# Crystals of space group P-43m with a specified band gap

This section searches 15 crystals of space group P-43m for a band gap of 0.40 eV within 0.10 eV, calculating one candidate after another with PBEsol in the unnamed code.

Known mean nearest-neighbour distance of the candidates (earlier calculations):

| candidate | mean nearest-neighbour distance (Å) |
|---|---|
| Ti4Pt4SiGe3 | 2.542 |
| Al3GaP4 | 2.365 |
| Ga3In5Ni4 | 2.558 |
| Ti4Ni3PtGe4 | 2.445 |
| Ti4Co4SbAs3 | 2.414 |
| Mg3Fe3As4 | 2.431 |
| Mn4Fe7RhSi4 | 2.383 |
| AlIn3As4 | 2.534 |
| TaCu3Te4 | 2.585 |
| Li4SO | 1.846 |
| Al4Sb3As | 2.563 |
| Sc4PdPt3Sb4 | 2.724 |
| AlB3P4 | 2.050 |
| La4Pt4Bi3Sb | 2.942 |
| GaAl3N4 | 1.902 |

Earlier results for crystals of space group P-43m show that those with a larger mean nearest-neighbour distance mostly have a smaller band gap. This guides the choice of the next candidate.

1. Calculation begins with Al3GaP4, which gives 1.49 eV.
2. The value is above the target, which calls for a larger mean nearest-neighbour distance. Sc4PdPt3Sb4, at 2.724 Å, gives 0.47 eV.

The tolerance is met, and this crystal is the one looked for. The search took two runs.